# Search over biaxial strain in the (0001) plane for a chosen volume per atom of SrCeO3 (P3m1)

The aim was to find the biaxial strain in the (0001) plane at which the volume per atom of SrCeO3 (P3m1) reached 15.39 Å³, within 0.02 Å³. Calculations with PBE in VASP were used. Runs were possible only at -3, -2, -1 and 0 %.

Run 1 was made at 0 % and gave 15.71 Å³. The last value came out too high. As stretching a crystal usually gives it more volume, the appropriate side was clear, and −2 % produced 15.40 Å³. That met the target of 15.39 Å³ within the tolerance, which closed the search.